## Biaxial strain in the (010) plane needed for a chosen mean nearest-neighbour distance in ZnCd2Te3 (Imm2)

This search finds the biaxial strain in the (010) plane for which the mean nearest-neighbour distance of ZnCd2Te3 (Imm2) equals 2.666 Å within 0.001 Å. Calculations: PBEsol, VASP. The available settings are -3, -2, -1 and 0 %. No other settings can be run.

Starting at 0 % yields 2.691 Å. The current value is too high, and stretching a crystal usually moves its atoms apart. We therefore try −2 % and get 2.674 Å. A straight line through the last two runs reaches the target near −2.9 %. The closest available setting is −3 %, which gives 2.666 Å. This is within the tolerance, so the search ends.

The following table gives every run in sequence.

| strain (%) | mean nearest-neighbour distance (Å) |
|---|---|
| 0 | 2.691 |
| −2 | 2.674 |
| −3 | 2.666 |